**Finding a target density among crystals of space group Imm2 that contain phosphorus**

The task was to find a crystal with a density of 4.655 g/cm³, within 0.100 g/cm³, among 10 crystals of space group Imm2 that contain phosphorus. Calculations used MACE-MPA-0 in MACE, one crystal after another.

The mean atomic mass did not need calculating. It was known for all candidates, as follows.

```
candidate   mean atomic mass (u)
In4BAsP4                      67
Al2InP3                       44
Al4InAs2P3                    47
Ga2InAsP2                     65
Ga3AsP2                       58
Al5As2P3                      38
B3SbP2                        36
AlGaInP3                      51
VMoP2                         52
Nb2AsP                        73
```

Earlier results for crystals of space group Imm2 that contain phosphorus showed a pattern. Those with a higher mean atomic mass mostly had a higher density. This guided the choice.

1. The first candidate was Al4InAs2P3. Its density came out as 3.400 g/cm³.
2. That was too low. So a crystal with a higher mean atomic mass came next: Ga3AsP2, with 58 u. It gave 4.405 g/cm³.
3. The linear estimate gave a mean atomic mass of about 61 u. Ga2InAsP2, at 65 u, was the nearest candidate left. Its result was 4.580 g/cm³.

The crystal matched the target. We stopped here.